## Setting share of O replaced by Cl to reach a chosen maximum gap near the Fermi level in Si3GeO8 (Pmmm)

At which share of O replaced by Cl does the maximum gap near the Fermi level of Si3GeO8 (Pmmm) reach 3.6 eV, within 0.1 eV? This is determined here through PBE calculations in Quantum ESPRESSO. Results can be obtained at 0, 4.17, 6.25 and 12.5 %. Intermediate or additional settings are not available.

The search begins at 4.17 %, which gives 2.8 eV.

The first value lies below the target. To determine which way to proceed, a second calculation is made at 0 %, giving 3.6 eV. This meets the target within the tolerance. The search concludes after two runs.